We want the mean nearest-neighbour distance of Ga2AsP (Pmn2_1) to be 2.361 Å, within 0.002 Å, and vary the biaxial strain in the (001) plane to get there. The calculations use PBEsol in the unnamed code. The available settings are -2, -1, 0, +1 and +2 %. Runs at other values are not possible.

The first run, at 0 %, gives 2.376 Å. Current value: too high. Because stretching a crystal usually moves its atoms apart, the search moves toward -2 %. Result: 2.360 Å. The result falls within the tolerance. No further runs are needed.